**In-plane stress of Cu (fcc) as a function of biaxial strain in the (001) plane**

At which biaxial strain in the (001) plane does the in-plane stress of Cu (fcc) reach 1.7 GPa, within 0.2 GPa? We answer this with r2SCAN calculations in the unnamed plane-wave code. The calculations can be run at -1.6, -0.8, +0.8 and +1.6 % and at no other settings.

A first run at −1.6 % yields −2.6 GPa. So far the result is too low. It is known that more stretching needs more tensile stress, so −0.8 % is the next setting to try. It gives −1.1 GPa. A straight line through the last two runs reaches the target at about +0.69 %. The nearest available setting is +0.8 %, which gives 0.9 GPa. From a linear estimate the target lies at about +1.44 %. Running at the nearest setting, +1.6 %, yields 1.7 GPa. This matches the target of 1.7 GPa within tolerance. The search stops after four runs.